Among 13 crystals that contain ruthenium, we look for one whose density of states near the Fermi level lies within 0.05 states/eV per atom of 0.78 states/eV per atom. The calculations use FLEUR MaX-R8.1 at the PBEsol level, one candidate at a time. These calculations start from structures that had already been relaxed with r2SCAN. Below, the candidates are listed together with their mean atomic mass, which is known beforehand.

\begin{tabular}{lr}
\hline
candidate & mean atomic mass (u) \\
\hline
Al6CuRu2 (C2/m) & 47.5 \\
NiRu (R-3m) & 79.9 \\
RuB2 (Pmmn) & 40.9 \\
IrRu7 (P-6m2) & 112.5 \\
Sr2RuSnO6 (I4/m) & 49.1 \\
Al4Co2AgRu (I4/mmm) & 54.3 \\
IrRu5 (R32) & 116.3 \\
HfRu2Si2 (I4/mmm) & 87.4 \\
Al3RhRu2 (P4/mmm) & 64.3 \\
Al2Ru (Cmcm) & 51.7 \\
HfRu2N3 (P-3m1) & 70.4 \\
NiCuRu (Imm2) & 74.4 \\
TiRuBi2O6 (C2/m) & 66.3 \\
\hline
\end{tabular}

In earlier results for crystals that contain ruthenium, crystals whose mean atomic mass is higher mostly have a density of states near the Fermi level that is higher as well. This trend steers the search.

The calculation for HfRu2Si2, the first candidate, yields a density of states near the Fermi level of 0.35 states/eV per atom.

As the value falls short of the target, a crystal with a higher mean atomic mass is chosen next. This is IrRu7, at 112.5 u, and the result is 0.77 states/eV per atom.

That matches the target within the tolerance, and the search stops.